# Setting the volume per atom of Nb2NiSnO8 (C2/m) by variation of biaxial strain in the (001) plane

This entry records a search for the biaxial strain in the (001) plane at which Nb2NiSnO8 (C2/m) has a volume per atom of 13.93 Å³, to within 0.02 Å³. All runs use PBE in VASP. Only the settings -1, -0.5, 0, +0.5 and +1 % were available for the calculations.

A first calculation was made at 0 %. It gave 14.03 Å³.
The present result is too high, and because stretching a crystal usually gives it more volume, the appropriate side of the range is clear. The next run, at -1 %, returned 13.85 Å³.
According to a linear estimate based on the last two runs, the target lies at about -0.56 %. The nearest possible setting is -0.5 %, and it gave 13.94 Å³.
The target is thus met within the tolerance, and the search concludes.

The runs described above are listed below in the order in which they were carried out.

<table>
<tr><th>strain (%)</th><th>volume per atom (Å³)</th></tr>
<tr><td>0</td><td>14.03</td></tr>
<tr><td>-1</td><td>13.85</td></tr>
<tr><td>-0.5</td><td>13.94</td></tr>
</table>